Here we search among crystals. There are 10 crystals of three elements to choose from. We want an estimated Vickers hardness of 5.90 GPa (within 0.50 GPa). Each calculation uses UPET 0.3.1 with PET-MAD-S 1.6 and covers one candidate. Each candidate's volume per atom is known from earlier calculations. The table lists them.

```
candidate         volume per atom (Å³)
GaIn3P4 (Cm)                      24.3
In5Sb4As (I-4m2)                  33.6
GaB2P3 (Imm2)                     14.1
Si12Ge3Sn (Cm)                    21.4
In6SbAs5 (Pm)                     29.4
AlInP2 (Cm)                       23.0
In3SbP2 (C222)                    28.5
Ga2B3N5 (Cm)                       7.8
In4As3P (Amm2)                    27.7
Ga2In3P5 (Imm2)                   23.4
```

For crystals of three elements, past results show a trend. When the volume per atom is larger, the estimated Vickers hardness is mostly lower. We let this guide the search.

1. The first candidate is In6SbAs5. Its estimated Vickers hardness comes out at 3.45 GPa.
2. To bring the value up, the next candidate has a smaller volume per atom: In3SbP2 (28.5 Å³). The result is 3.99 GPa.
3. With the result below the target, the search moved to In4As3P, whose volume per atom is smaller at 27.7 Å³, and obtained 3.77 GPa.
4. In4As3P did not behave as the rule of thumb predicts. Its result lies further from the target. So more than the volume per atom is at play. On to the next step. Since the value is too low, a crystal with a smaller volume per atom is chosen next. This is GaIn3P4, with 24.3 Å³, and it gives 5.22 GPa.
5. A linear estimate gives a volume per atom of about 22.7 Å³. We choose AlInP2, whose volume per atom of 23.0 Å³ is the closest remaining. The calculation gives 5.69 GPa.

So this is the crystal that matches the target of 5.90 GPa. The search ends.